## Controlling the volume per atom of SnS2 (CdI2 type) with the strain along [11-20] under uniaxial stress

We want to find the strain along [11-20] under uniaxial stress at which the volume per atom of SnS2 (CdI2 type) reaches 22.30 Å³, within 0.01 Å³. To answer this, we run SevenNet-l3i5+D3(BJ) calculations in SevenNet. We are restricted here to a fixed set of settings, namely -3, -2, -1 and 0 %.

Our starting point is 0 %. There the result is 22.56 Å³. We know that stretching a crystal usually gives it more volume. With the current value too high, this points to −2 % as the next setting, and the run there gives 22.39 Å³.

By a linear estimate through the last two runs, the target lies near −3.1 %. The run at −3 %, the nearest available setting, gives 22.30 Å³. Since this falls within the tolerance, the search ends after three runs.